The formation energy is to be −1.5473 eV/atom, within 0.1000 eV/atom, for one of 12 crystals that contain lead. Candidates are calculated singly with LDA, using GPAW. The candidates are listed below with their mean atomic mass, which is known beforehand.

\begin{tabular}{lr}
\hline
candidate & mean atomic mass (u) \\
\hline
CsPb4As3 (P4/mmm) & 148 \\
Li2AgPb (F-43m) & 82 \\
BaPb3 (R-3m) & 190 \\
SiPb3 (P-4m2) & 162 \\
AlAuPbAs2 (Pmmm) & 116 \\
ZrHf3Pb4S12 (Pm) & 92 \\
GePbO4 (Cmmm) & 57 \\
SnPbTeS (P4/mmm) & 121 \\
ZrTi2Pb3O9 (P4mm) & 64 \\
Au2PbSe4 (I4\_1/a) & 131 \\
RbKPb2O3 (R-3m) & 84 \\
BaW2PbO8 (I-4) & 70 \\
\hline
\end{tabular}

Among crystals that contain lead, a higher mean atomic mass has mostly gone with a higher formation energy in earlier results, and we use this to choose. The first candidate is SiPb3. Its formation energy comes out at 0.3841 eV/atom. Since the value exceeds the target, we choose a lower mean atomic mass: RbKPb2O3 (84 u), which gives −1.4195 eV/atom. A linear estimate from the last two results gives a mean atomic mass of roughly 78 u. The closest remaining candidate is Li2AgPb, at 82 u, which gives −0.3340 eV/atom. Contrary to the rule of thumb, Li2AgPb took the result further from the target. The mean atomic mass alone does not decide the matter, and we go on. Since the value exceeds the target, we choose a lower mean atomic mass: GePbO4 (57 u), which gives −1.5106 eV/atom. That matches the target within the tolerance, and the search is complete after four runs.